# How to find the biaxial strain in the (001) plane that gives InFePN (Pmm2) a wanted strain normal to the plane

Here we search for the biaxial strain in the (001) plane that gives InFePN (Pmm2) a strain normal to the plane of 6.665 %, with a tolerance of 0.500 %, by running PET-OMAD-S calculations in UPET 0.3.1. Runs are available at -3, -1.5, +1.5 and +3 % and at no other settings.

To begin, we try +3 %. The result is -3.768 %. It helps to recall that a crystal that is stretched in a plane usually gets thinner across it. With the value too low, this points us toward -1.5 %, which gives 2.409 %. From a linear estimate through the last two runs we get about -4.6 %, so we run at the nearest available setting, -3 %. It gives 6.777 %. This is within the tolerance of the target, so the search ends here after three runs.